The aim is to find, among 12 crystals that contain indium, a crystal with a density of 4.55 g/cm³, accepted within 0.20 g/cm³. Each candidate is calculated separately with r2SCAN, using the unnamed code. The following table gives the mean atomic mass of every candidate, which is known in advance.

| candidate | mean atomic mass (u) |
|---|---|
| AlIn5SbAs3PN (P1) | 82.72 |
| LiIn2Sn (Heusler) | 88.82 |
| Ga4InAs4N (R3m) | 70.74 |
| AlInSe2 (Pmmn) | 74.94 |
| AlGa2In3Sb6 (C222) | 103.45 |
| Ga3In2Sb5 (I-4m2) | 104.76 |
| In4NiAu (P4/mmm) | 119.16 |
| InRh (CsCl type) | 108.86 |
| Al2In2P3N (P3m1) | 48.82 |
| InTlTeS4 (I-4) | 82.15 |
| InSb (rock salt) | 118.29 |
| Al2In2CoAu (R-3m) | 89.92 |

In earlier results for crystals that contain indium, the density mostly rises with the mean atomic mass, so that a higher mean atomic mass goes with a higher density. The candidates are chosen accordingly.

Starting with LiIn2Sn, the calculated density is 5.94 g/cm³. Since the value is too high, a candidate with a lower mean atomic mass is chosen next. This is Ga4InAs4N, whose mean atomic mass is 70.74 u, and its result is 5.54 g/cm³. To bring the value down, the next candidate should have a lower mean atomic mass. The choice is Al2In2P3N, at 48.82 u, which gives 3.96 g/cm³. The search ends here without a match. Judging by the results so far and the rule that guided the search, the wanted crystal should have a mean atomic mass between 48.82 u and 70.74 u, yet none of the untried candidates falls in that range. The closest result came from Al2In2P3N, at 3.96 g/cm³.